The minimum direct gap of CaMg2Bi2 (P-3m1) as a function of strain along [1-100] under uniaxial stress

The aim is to find the strain along [1-100] under uniaxial stress that brings the minimum direct gap of CaMg2Bi2 (P-3m1) to 0.50 eV, within 0.01 eV. Each run is a PBEsol calculation in VASP 6.6.1. For reference, the available settings are -1, -0.5, 0, +0.5 and +1 %, and no others.

We begin at +1 %, which gives 0.45 eV.

Since the first run already used the outermost setting and fell short, only one side of the range is left to try. With 0 %, the value comes out at 0.50 eV.

With this, the target of 0.50 eV is reached within the tolerance, and no further runs are needed.